This memo tracks a search: for InAlSb2 (P-4m2), what pressure brings the lattice parameter c to 6.06 Å within 0.01 Å? Each run uses PBEsol in VASP 6.6.1. For this study, runs are limited to 0, 2, 4 and 8 GPa, with nothing in between.

Starting point: 0 GPa, which gives 6.33 Å. So far the result is too high. We know that pressure usually shortens the lattice parameters, so that points to 2 GPa as the next setting. It gives 6.25 Å. From the last two runs, a linear estimate lands at about 6.8 GPa. The closest setting we can use is 8 GPa. Result: 6.06 Å. That is inside the tolerance, so the search stops here after three runs.